Which of 16 crystals of space group Imm2 has a mean nearest-neighbour distance of 2.72 Å, within 0.03 Å? The mean nearest-neighbour distance is calculated for one candidate at a time with PET-OMat-S in UPET 0.3.1. For all candidates, the mean atomic mass is available before the search begins. The values are as follows.

\begin{tabular}{lr}
\hline
candidate & mean atomic mass (u) \\
\hline
Ge9Pb & 86.09 \\
Ge5C & 62.53 \\
Zr2Hf2NbC3N2 & 69.64 \\
MgZnHg3Te5 & 132.95 \\
TbYAl8 & 46.37 \\
NbMoAs2 & 84.67 \\
Ga2BSb2As & 78.12 \\
GePb5C4 & 115.67 \\
CoCuRu & 74.52 \\
Cd2ReC2 & 87.01 \\
ZnCd2Te3 & 112.17 \\
ZrHf2Nb2N5 & 70.41 \\
Mn2HgTe3 & 115.54 \\
Al2GaIn2Sb5 & 96.21 \\
LaSmPt2Rh2 & 147.54 \\
Ga2InN3 & 49.38 \\
\hline
\end{tabular}

Previous results for crystals of space group Imm2 point to a common trend, in which candidates with a higher mean atomic mass mostly have a larger mean nearest-neighbour distance. This trend is used to pick the next candidate. For the first candidate, CoCuRu, the calculation gives 2.54 Å. The result is below the target. The search therefore moves to a crystal with a higher mean atomic mass, Al2GaIn2Sb5 (96.21 u), which gives 2.73 Å. With this result inside the tolerance, the crystal is identified, and the workflow stops after two runs.